Find the thickness of a film with (100) faces for which the ionisation energy of GaAlN2 (P-4m2) equals 5.467 eV, within 0.020 eV. The calculations use PBE and run in VASP. The structures used here come from an earlier relaxation with r2SCAN. Calculations are available only at 4.7, 7.9, 11 and 14.1 Å.

Start with 4.7 Å. The calculation returns 5.261 eV. Since the first run sits at the end of the range and gives a value that is too low, only one direction is open. We try 7.9 Å. This gives 5.454 eV. That is within the tolerance, and no further run is needed.